**Selecting from films that contain gallium by electron affinity**

The aim is to find, among 11 films that contain gallium, one with an electron affinity of 4.2 eV (tolerance 0.1 eV). Each candidate is calculated in turn with r2SCAN+rVV10 in VASP 6.6.1. The geometries come from an earlier PBE relaxation. The band gap of each candidate is known from earlier calculations and listed below.

\begin{tabular}{lrrr}
\hline
candidate & crystal structure & film & band gap (eV) \\
\hline
Ga5Sb3As2(11-20) & R3m & 8.5 Å & 0.9 \\
Al5Ga3In2N10(11-20) & – & 8 Å, In at the surface & 1.6 \\
AlGa2N3(11-20) & P3m1 & 9.5 Å & 2.1 \\
Al3GaSb3As(11-20) & R3m & 6.5 Å & 0.3 \\
GaInSb2(11-20) & P3m1 & 9.1 Å & 1.1 \\
Ga2SbP(11-20) & – & 8 Å, Sb at the surface & 1.5 \\
GaN(10-10) & wurtzite & 8.4 Å & 1.8 \\
GaAlSb2(11-20) & P3m1 & 11.0 Å & 1.1 \\
Ga3SbAs2(010) & Imm2 & 18.8 Å & 0.6 \\
Sc4Al3Ga2N9(10-10) & – & 8 Å, Ga at the surface & 0.2 \\
GaAlN2(11-20) & P3m1 & 7.9 Å & 2.4 \\
\hline
\end{tabular}

For films that contain gallium, earlier results mostly pair a larger band gap with a smaller electron affinity, and this guides the search.

Starting with GaAlSb2(11-20), the electron affinity comes out as 3.9 eV. Too low. Next is Ga3SbAs2(010), with the smaller band gap of 0.6 eV, giving 4.2 eV. This lies close enough to the target of 4.2 eV, which makes this crystal the answer.